### Tuning the density of GeBr4 (P-43m) by biaxial strain in the (001) plane

The density of GeBr4 (P-43m) is to be brought to 3.47 g/cm³, within 0.01 g/cm³, by choosing the biaxial strain in the (001) plane. The calculations use VASP 6.6.1 with r2SCAN+D3(BJ). Calculations can be done at 0, +1.5, +3 and +4.5 % and at no other setting.

The first value, obtained at 0 %, is 3.65 g/cm³. It is known that stretching a crystal usually lowers its density. With the current value too high, the search continues at +1.5 %, which yields 3.56 g/cm³. A straight line through the two latest results crosses the target near +3.0 %. The closest available setting is +3 %, and it yields 3.47 g/cm³. This agrees with 3.47 g/cm³ to within the tolerance, and the search is complete.